## The lattice parameter b of Sr3CdFe2O6 (C2/m) as a function of share of Sr replaced by Ba: search for the target value

The share of Sr replaced by Ba at which the lattice parameter b of Sr3CdFe2O6 (C2/m) reaches 5.82 Å within 0.01 Å is sought. It is determined by vdW-DF-cx calculations with SIESTA. Results can be obtained at 0, 33.3, 66.7 and 100 % and at no intermediate or additional settings.

A first run is made at 0 %, giving 5.73 Å. A result below the target was obtained at the very first setting, which lay at one end of the range. Only one direction was therefore left open, and 33.3 % was run next, giving 5.74 Å. The last step went the right way but not far enough, so 66.7 % is tried next. It gives 5.79 Å. A linear estimate from the last two runs puts the target near 87 %. At 100 %, the closest setting available, 5.82 Å is obtained. With this, 5.82 Å is matched within the tolerance after four runs, and the search is closed.